Search among crystals that contain sulfur for a given band gap

The question here is which of 17 crystals that contain sulfur has a band gap of 2.10 eV, within 0.10 eV. I calculated the band gap for one candidate at a time with PBEsol0 in the unnamed code. I took the structures from an earlier relaxation with PBEsol.

The search draws on the known mean atomic mass of each candidate, given in this table.

| candidate | structure | mean atomic mass (u) |
|---|---|---|
| Cd4Hg2Se5S | P3m1 | 106.48 |
| WPbS4 | I4_1/a | 86.55 |
| Na6S5O | P31m | 26.19 |
| Mg2SeS | P3m1 | 39.91 |
| Sr2VInS6 | Pmm2 | 53.34 |
| Pb3Te2S | Cmcm | 151.48 |
| Pb3Te2S | I4/mmm | 151.48 |
| Na6SO5 | P3 | 20.83 |
| Li3PS4 | I-42m | 22.50 |
| CuInS2 | I-42d | 60.62 |
| Cd4Hg2SeS5 | P3m1 | 90.84 |
| Na3S2O | P3 | 24.85 |
| Zn2SeS | P3m1 | 60.45 |
| CdS | zinc blende | 72.23 |
| Pb2SeS | P3m1 | 131.36 |
| NaNbS3 | R3c | 42.42 |
| InS | Pnnm | 73.44 |

In earlier results for crystals that contain sulfur, those with a higher mean atomic mass mostly had a smaller band gap. I relied on this when choosing the next candidate.

A first calculation for CdS gave 2.68 eV.

This is too high, so I turned to a crystal with a higher mean atomic mass: Cd4Hg2SeS5, whose mean atomic mass is 90.84 u. It gave 1.73 eV.

A straight line through the last two results put the target at a mean atomic mass of about 83.59 u. Of the remaining candidates, WPbS4 came nearest (86.55 u) and gave 1.95 eV.

The value was too low. InS has a lower mean atomic mass (73.44 u) and gave 2.10 eV.

With this result inside the tolerance, this crystal is the one sought, found after four runs.